The question is at which biaxial strain in the (010) plane the maximum zone-centre phonon frequency without LO shift of MgGeO3 (Cmcm) reaches 706 cm⁻¹, within 4 cm⁻¹. Calculations with PBEsol in the unnamed plane-wave code answer it. Runs could be performed at -2, -1, 0, +1 and +2 % and at no other settings.

At 0 %, the first run yields 725 cm⁻¹.

This is too high, and a single run does not show which way to go, so a second run is made at -2 %. It gives 766 cm⁻¹.

A straight line through the last two runs reaches the target at about +0.9 %. The nearest available setting, +1 %, gives 706 cm⁻¹.

This meets the target: at +1 % the value is 706 cm⁻¹, after three runs in all.

The runs described above are listed below in the order in which they were made.

```
strain (%)  max. phonon at Γ, no LO shift (cm⁻¹)
0                                            725
-2                                           766
1                                            706
```